**The maximum atomic spin moment of crystals with the Heusler structure: a targeted search**

Which of 13 crystals with the Heusler structure has a maximum atomic spin moment of 3.38 μB, within 0.10 μB? The maximum atomic spin moment was calculated for one candidate at a time with PBEsol in FLEUR. The density of states near the Fermi level of each candidate is known from earlier calculations and is listed in the table below.

| candidate | DOS within 0.2 eV of the Fermi level (states/eV per atom) |
|---|---|
| FeCoPt2 | 1.43 |
| MnAg2Sn | 0.33 |
| Co2PdGe | 1.16 |
| FePd2Ir | 1.45 |
| FeCoPd2 | 1.55 |
| MnPd2As | 0.38 |
| MnRu2Sn | 0.75 |
| MnNi2Sb | 0.55 |
| AlFe2Sn | 1.08 |
| LiMnPd2 | 0.30 |
| MnNi2Si | 0.69 |
| GaCoCu2 | 0.76 |
| FeCoNi2 | 1.75 |

The selection is guided by earlier results for crystals with the Heusler structure: in these, a higher density of states near the Fermi level mostly goes with a smaller maximum atomic spin moment. The first candidate is FeCoPt2, whose maximum atomic spin moment comes out as 2.99 μB. To raise the result, a candidate with a lower density of states near the Fermi level is needed. Co2PdGe, at 1.16 states/eV per atom, gives 1.17 μB. Contrary to the rule of thumb, the result for Co2PdGe moved away from the target, so the density of states near the Fermi level is evidently not the only factor. The search continues. As the result falls short of the target, the search moves to a lower density of states near the Fermi level. The next candidate, LiMnPd2 (0.30 states/eV per atom), yields 3.82 μB. The last two results define a straight line. It reaches the target at a density of states near the Fermi level of about 0.44 states/eV per atom. Among those left, MnPd2As is closest, at 0.38 states/eV per atom, and gives 3.87 μB. Against the rule of thumb, MnPd2As takes the result further from the target. This indicates that the density of states near the Fermi level does not account for everything, and the search is continued. The next candidate is MnNi2Sb, selected for its higher density of states near the Fermi level of 0.55 states/eV per atom, since the previous value was too high. Its result is 3.42 μB. This crystal meets the target within the tolerance and is the one sought.